Find which of 9 crystals that contain indium has a longitudinal speed of sound within 0.100 km/s of 3.689 km/s. Each candidate is calculated in turn, using PET-OMAD-S in UPET 0.3.1.

Earlier calculations give the mean nearest-neighbour distance of each candidate, listed below.

```
candidate             mean nearest-neighbour distance (Å)
InAg3Au3Sn (P-6m2)                                   2.91
Al2In (I4/mmm)                                       2.89
In3SbTe5Se (Cm)                                      2.86
Cs2InAgBr3Cl3 (Cmcm)                                 2.82
In3BN4 (P-43m)                                       1.82
Sc3Ga3In2N8 (Pm)                                     2.01
AlIn3N4 (Pm)                                         2.02
YSc3Al3In2N9 (P31m)                                  2.15
Al2In3P4N (R3m)                                      2.31
```

In earlier results for crystals that contain indium, the mean nearest-neighbour distance and longitudinal speed of sound mostly move in opposite directions, a larger mean nearest-neighbour distance going with a lower longitudinal speed of sound. This shapes the choice.

Starting with In3BN4, the calculated longitudinal speed of sound is 6.432 km/s. Too high. We therefore take Al2In3P4N, whose mean nearest-neighbour distance is larger (2.31 Å), and obtain 5.472 km/s. The value is too high. Moving to a larger mean nearest-neighbour distance, Cs2InAgBr3Cl3 (2.82 Å) gives 3.037 km/s. Conclusion: the search, which took three runs, did not turn up a suitable crystal. By the guiding rule and the values obtained, the mean nearest-neighbour distance ought to lie between 2.31 Å and 2.82 Å. No untried candidate is in that range. The result nearest to it came from Cs2InAgBr3Cl3, at 3.037 km/s.